## Finding a target substitution energy among gallium-doped crystals

The question was which of 10 gallium-doped crystals had a substitution energy of 1.418 eV, within 0.060 eV. We calculated the substitution energy one candidate at a time, with r2SCAN in VASP 6.6.1. Each candidate had a change in volume per atom from previous calculations. These values are listed below.

| candidate | crystal structure | defect | change in volume (%) |
|---|---|---|---|
| Al3Pt2 | P-3m1 | Ga-doped, cell of 30 atoms | 0.12 |
| Si13Ge3 | Cm | Ga-doped, cell of 32 atoms | 0.46 |
| AlCuRu | half-Heusler | Ga-doped, cell of 24 atoms | −0.01 |
| Sc3InB | Pm-3m | Ga-doped, cell of 35 atoms | 3.15 |
| SiGe3Sn2 | P3m1 | Ga-doped, cell of 24 atoms | −2.18 |
| Cr2CdO4 | spinel | Ga-doped, cell of 28 atoms | −1.72 |
| VB2 | P6/mmm | Ga-doped, cell of 24 atoms | 5.84 |
| Sc2Al | P6_3/mmc | Ga-doped, cell of 36 atoms | −0.34 |
| Cu2HgSiS4 | Pmn2_1 | Ga-doped, cell of 32 atoms | −0.49 |
| SnSiO4 | Cmmm | Ga-doped, cell of 24 atoms | −2.04 |

For gallium-doped crystals, earlier data linked change in volume per atom and substitution energy. A larger change in volume per atom mostly came with a higher substitution energy. That guided which candidate we tried. First came Ga-doped SnSiO4. Its substitution energy was 0.758 eV. The value fell short, so we moved to a larger change in volume per atom. Ga-doped Cu2HgSiS4, at −0.49 %, gave 0.080 eV. Ga-doped Cu2HgSiS4 moved the result away from the target, contrary to the rule. Other things besides change in volume per atom mattered. The search went on. Since the value is too low, the next choice is Ga-doped Sc3InB, whose change in volume per atom is larger at 3.15 %. The result is 1.378 eV. This was the crystal we were looking for. The search stopped.